Dependence of the uniaxial stress of AlCu7Ag8 (P3m1) on strain along [11-20] under uniaxial stress

The question addressed is at which strain along [11-20] under uniaxial stress the uniaxial stress of AlCu7Ag8 (P3m1) comes to 0.817 GPa, within 0.100 GPa. It is answered with PET-OMat-S calculations in UPET. Runs are restricted to -1.5, -0.75, +0.75 and +1.5 %.

A first run is made at +1.5 % and gives 1.044 GPa. Because more stretching needs more tensile stress, and the value so far is too high, the search was moved to −0.75 %. A value of −0.686 GPa was found.

The results at −0.75 % and +1.5 % bracket the target. A run at +0.75 % is therefore made and yields 0.566 GPa. 0.817 GPa is bracketed by the results for +0.75 % and +1.5 %, two neighbouring settings, but neither result is within the tolerance, so no setting is found. The nearest result, 1.044 GPa, was obtained for +1.5 %. Interpolation along a straight line between the two gives about +1.14 %.